Which pressure gives TaVS5 (P2/m) a lattice parameter b of 4.026 Å, within 0.020 Å? Runs with PET-OMAD-S in UPET 0.3.1 are carried out until this is settled. Only the settings 0, 2, 4 and 6 GPa can be used in the calculations.

The first run, at 0 GPa, gives 4.159 Å. Because the current value is too high and pressure usually shortens the lattice parameters, the setting is moved accordingly. The run at 4 GPa gives 3.871 Å. The last two runs suggest, by a linear estimate, a setting of about 1.8 GPa. The closest one available is 2 GPa, and it yields 4.020 Å. Since this is within the tolerance, the search is complete.